**MgZnGeO4 (I2_12_12_1): finding the strain along [010] under uniaxial stress that gives the wanted volume per atom**

At what strain along [010] under uniaxial stress does the volume per atom of MgZnGeO4 (I2_12_12_1) come to 12.603 Å³ within 0.005 Å³? I determined this with PBE calculations in Quantum ESPRESSO. The available runs cover -1.2, 0, +1.2 and +2.4 % and nothing in between.

The first run, at 0 %, gives 12.566 Å³. At this point the value was too low, and it is known that stretching a crystal usually gives it more volume. Following that, I tried +1.2 %, which gave 12.604 Å³. That is close enough, so no further runs were needed.